## Searching films with (001) faces that contain chlorine for a chosen ionisation energy

Which of 10 films with (001) faces that contain chlorine has an ionisation energy of 7.090 eV, within 0.080 eV? To find out, we calculate the ionisation energy with PBEsol in Quantum ESPRESSO, one candidate at a time. Previous calculations provide a starting point: the band gap of each candidate, shown here.

| candidate | crystal structure | film | band gap (eV) |
|---|---|---|---|
| Cs2AgAuCl4(001) | – | 11 Å, Au at the surface | 1.549 |
| InAgCl2(001) | – | 9 Å, Ag at the surface | 1.994 |
| CsCl(001) | rock salt | 13.8 Å | 4.744 |
| LiCl(001) | rock salt | 12.7 Å | 5.931 |
| CaCl2(001) | Pnnm | 8.2 Å | 5.199 |
| AgCl(001) | rock salt | 16.3 Å | 0.843 |
| CsAgCl2(001) | – | 11 Å, Ag at the surface | 2.710 |
| InCl(001) | – | 9 Å, In at the surface | 1.707 |
| Rb2CaH3Cl(001) | – | 15 Å, Cl at the surface | 3.363 |
| InAuCl2(001) | – | 9 Å, Au at the surface | 2.618 |

The choice is guided by a pattern seen earlier in films with (001) faces that contain chlorine. Those whose band gap is larger mostly have a higher ionisation energy.

The search begins with Rb2CaH3Cl(001), giving 5.116 eV. The value lies below the target. A crystal with a larger band gap should help, so LiCl(001) (5.931 eV) is next, giving 7.052 eV. This is the crystal we were looking for.